Finding the pressure at which ZnS (R3m) has the wanted volume per atom

For ZnS (R3m), the task is to tune the pressure until the volume per atom is 17.964 Å³, within 0.090 Å³. Each setting is calculated with PBEsol in the unnamed plane-wave code. Only the settings 0, 3, 6 and 9 GPa are available for runs.

A first run at 3 GPa yields 18.553 Å³. Our current value was too high. Physics helps here: pressure lowers the volume per atom. That fixes the side of the next setting, 9 GPa, and the run there gave 17.510 Å³.

Taking a straight line through the last two runs, we expect the target near 6.4 GPa. The run at 6 GPa, the nearest setting available, gives 17.992 Å³. That result falls inside the tolerance, and the search ends after three runs.